Finding the strain along [001] under uniaxial stress that gives FeCo (Cmmm) a chosen volume per atom

We want to find the strain along [001] under uniaxial stress at which FeCo (Cmmm) has a volume per atom of 11.26 Å³, give or take 0.01 Å³. To do so, we run calculations with SCAN in VASP 6.6.1. The calculations can only be carried out at a fixed set of settings, namely -1, -0.5, 0, +0.5 and +1 %.

The first run, at 0 %, gives 11.20 Å³. The value so far is too low. Since stretching a crystal usually gives it more volume, the next setting to try is +0.5 %, on the side this points to. It gives 11.23 Å³. A straight line through the last two runs reaches the target at about +1.00 %. The nearest available setting is +1 %, which gives 11.26 Å³. The value now falls within the accepted range around the target, so the search is complete after three runs.